## Search over pressure for a chosen density of Ba2TaBiO6 (R-3)

The task is to find the pressure at which the density of Ba2TaBiO6 (R-3) reaches 8.57 g/cm³, within 0.05 g/cm³. Calculations with PBEsol in SIESTA answer this. Calculations are available only at 0, 5, 10, 15 and 20 GPa.

The starting point is 0 GPa. There the value is 8.04 g/cm³. A result that is too low calls for a change of setting. The change is chosen because pressure raises the density. 5 GPa is taken next. It yields 8.32 g/cm³.

A linear estimate gives about 9.5 GPa. The run is made at 10 GPa, as close as the settings allow. The result is 8.58 g/cm³. The target of 8.57 g/cm³ is reached within the tolerance. The search ends after three runs.